Here's a search for the strain along a shortest lattice vector under uniaxial stress at which Ge2TeSe (single layer) has a minimum direct gap of 0.74 eV (tolerance 0.01 eV). All runs are PBEsol, done in GPAW with local orbitals. The calculations can only be done at -1.5, 0, +1.5 and +3 %. Any answer has to come from that set.

I started at −1.5 % and got 0.71 eV.

That first value was too low, and because it came from the setting at the edge of the range, there's just one direction left to try. 0 % came next and gave 0.74 eV.

So the answer is 0 %, where the value comes out at 0.74 eV (0.74 eV wanted), after two runs.